A search among crystals that contain caesium for a crystal with a given maximum zone-centre phonon frequency without LO shift

Among 11 crystals that contain caesium, we seek one whose maximum zone-centre phonon frequency without LO shift equals 889.0 cm⁻¹ within 30.0 cm⁻¹, evaluating the candidates one after another with MACE-MPA-0 in MACE.

The candidates and their volumes per atom, known from earlier calculations, are listed below.

| candidate | structure | volume per atom (Å³) |
|---|---|---|
| CsAgH4SO5 | Cm | 15.661 |
| CsScNb2O7 | P4/mmm | 15.667 |
| CsPd2O3 | R-3m | 19.426 |
| Cs5AuSb2 | R-3m | 46.304 |
| Cs2InAuCl6 | Pmn2_1 | 33.471 |
| CsI | CsCl type | 51.156 |
| CsMg4As2P | P4/mmm | 26.910 |
| CsNa2P | Heusler | 27.034 |
| Cs2GaAuI6 | P4/mmm | 41.558 |
| CsLuCdS3 | Cmcm | 29.101 |
| Cs2SnPbI6 | P4/mmm | 51.188 |

Among crystals that contain caesium, a larger volume per atom has mostly gone with a lower maximum zone-centre phonon frequency without LO shift in earlier results, which helped direct the search.

We begin with Cs2GaAuI6, which gives 122.7 cm⁻¹. To raise the result, we choose a crystal with a smaller volume per atom, CsLuCdS3 at 29.101 Å³, which gives 300.6 cm⁻¹. The value falls short of the target, so the next candidate has a smaller volume per atom. This is CsScNb2O7, with 15.667 Å³, and it gives 868.0 cm⁻¹. The search thus ends with this crystal as the one that was sought.